A search among crystals of space group R32 for a chosen lattice parameter a

The question was which of 9 crystals of space group R32 had a lattice parameter a of 4.873 Å, within 0.040 Å. The lattice parameter a was calculated for one candidate at a time with r2SCAN+D3(BJ) in the unnamed plane-wave code.

Each candidate's mean atomic mass was available in advance and is shown in the table below.

| candidate | mean atomic mass (u) |
|---|---|
| AlB2N3 | 15.10 |
| GaB2N3 | 22.23 |
| Al5W | 53.12 |
| ScB2N3 | 18.10 |
| InB2N3 | 29.74 |
| TaAl5 | 52.64 |
| YTlO3 | 68.26 |
| YInO3 | 50.34 |
| AlInO3 | 37.96 |

The choice was guided by earlier results for crystals of space group R32, in which a higher mean atomic mass mostly went with a larger lattice parameter a.

The search began with AlB2N3, which gave 4.675 Å.

The value fell short of the target, and GaB2N3, whose mean atomic mass of 22.23 u was higher, was calculated next. It gave 4.710 Å.

The last two results, joined by a straight line, pointed to a mean atomic mass of about 55.44 u. The nearest remaining candidate, Al5W with 53.12 u, gave 4.863 Å.

It was thus the crystal the search had aimed at, and no further candidates were examined.